The task in this entry is to find the strain along [0001] under uniaxial stress at which the maximum atomic spin moment of CoIr2Ru3 (P-3m1) comes to 1.29 μB, with a tolerance of 0.01 μB. I use PW91 in SIESTA 5.4.2. Before these calculations I relaxed the crystal structures with a different method, PBEsol. Only the settings -1.5, -0.75, 0, +0.75 and +1.5 % are open to calculation.

Beginning with +0.75 %, I get 1.35 μB.

This lies too high, but from one point I cannot tell which way the setting should move. A second run at −0.75 % gives 1.29 μB. This result lies close enough to 1.29 μB, and the search ends after two runs.